Which of 11 crystals of two elements has a density of states near the Fermi level of 0.62 states/eV per atom, within 0.02 states/eV per atom? We calculated the density of states near the Fermi level for one candidate at a time with mBEEF in VASP. All structures were relaxed with PBEsol before these calculations.

The mean atomic mass is already known for each candidate:

| candidate | mean atomic mass (u) |
|---|---|
| MnPt5 (Cmmm) | 171.7 |
| YCo2 (cubic Laves) | 68.9 |
| Fe3Sn (P6_3/mmc) | 71.6 |
| MnPd5 (Cmmm) | 97.8 |
| Co3Mo (P6_3/mmc) | 68.2 |
| MnAl (P4/mmm) | 41.0 |
| Nb2Co7 (C2/m) | 66.5 |
| FeNi (P4/mmm) | 57.3 |
| MnPt7 (Cmmm) | 177.6 |
| Al2Ru5 (R-3m) | 79.9 |
| Al2Fe5 (R-3m) | 47.6 |

Going by earlier results for crystals of two elements, candidates with a higher mean atomic mass should mostly have a higher density of states near the Fermi level, so the choice is made on that basis.

1. For Nb2Co7, the first candidate, the density of states near the Fermi level is 0.99 states/eV per atom.
2. The value is too high, so the next candidate, MnAl, has a lower mean atomic mass (41.0 u). It yields 0.49 states/eV per atom.
3. Linearly, the target should lie at a mean atomic mass of about 47.6 u. The nearest remaining crystal is Al2Fe5 (47.6 u), which gives 0.66 states/eV per atom.

No crystal was found. On the evidence gathered and the rule steering the search, the mean atomic mass ought to lie between 41.0 u and 47.6 u, and no untried candidate has a mean atomic mass in that range. The best result was Al2Fe5's, at 0.66 states/eV per atom.